Screening crystals that contain cobalt for a wanted net spin moment per atom

Goal: find, among 12 crystals that contain cobalt, a crystal whose net spin moment per atom is 1.10 μB give or take 0.05 μB. Method: rVV10, code: VASP, one crystal per run. Keep in mind that the geometries were taken from a PBEsol relaxation done beforehand.

Before starting, it helps to have the density of states near the Fermi level of each candidate at hand. These values come from earlier calculations:

<table>
<tr><th>candidate</th><th>DOS within 0.2 eV of the Fermi level (states/eV per atom)</th></tr>
<tr><td>MnCoNi2 (C2/m)</td><td>1.42</td></tr>
<tr><td>MnFe2Co (Cmmm)</td><td>1.38</td></tr>
<tr><td>Al4CoNi2Ru (Pmmm)</td><td>0.35</td></tr>
<tr><td>Fe2Co3Ni2Pt (Pmmm)</td><td>0.78</td></tr>
<tr><td>CoNi2 (P-3m1)</td><td>1.18</td></tr>
<tr><td>Co4Pt5 (I4/mmm)</td><td>1.00</td></tr>
<tr><td>AlCo (P-3m1)</td><td>0.86</td></tr>
<tr><td>CoAu2Pd3Sn2 (Pmm2)</td><td>0.64</td></tr>
<tr><td>AlCo2Cu2 (Imm2)</td><td>0.66</td></tr>
<tr><td>TiCo (P-3m1)</td><td>1.37</td></tr>
<tr><td>LaCo5 (P6/mmm)</td><td>1.61</td></tr>
<tr><td>CoGe (P-3m1)</td><td>0.85</td></tr>
</table>

For crystals that contain cobalt, earlier results show a net spin moment per atom that is mostly larger where the density of states near the Fermi level is higher. We let this guide which candidate to try. We start with AlCo, which gives 0.70 μB. Too low. The next candidate is CoNi2, with a higher density of states near the Fermi level of 1.18 states/eV per atom, and it gives 0.96 μB. Drawing a straight line through the last two points, we expect the target near a density of states near the Fermi level of 1.35 states/eV per atom. So we take TiCo (1.37 states/eV per atom) and get 0.68 μB. The value for TiCo moved the wrong way, which shows that the density of states near the Fermi level is not the whole story. We keep going. Since we fell short, we look for a higher density of states near the Fermi level. LaCo5, at 1.61 states/eV per atom, gives 1.10 μB. This is close enough to the target of 1.10 μB, and the search ends with this crystal after four runs.